We look for the biaxial strain in the (0001) plane that brings the density of Cd6TeS5 (P3m1) to 5.099 g/cm³, allowing a deviation of 0.009 g/cm³. Each run uses PBEsol in VASP 6.6.1. Only the settings -2.25, -1.5, -0.75 and 0 % are available for the runs, so the answer has to be one of these.

A first run is made at −1.5 %, and it gives 5.165 g/cm³.

The value so far is too high. Since stretching a crystal usually lowers its density, the next setting to try is 0 %, which gives 5.079 g/cm³.

With the target somewhere between the results at −1.5 % and 0 %, the next setting is −0.75 %, lying between them. This gives 5.122 g/cm³.

Between the neighbouring settings −0.75 % and 0 % the result passes the target of 5.099 g/cm³, but neither of them lands within the tolerance. Of the two, 0 % comes closest, giving 5.079 g/cm³. Drawing a straight line between the two results, the target would be reached at about −0.35 %.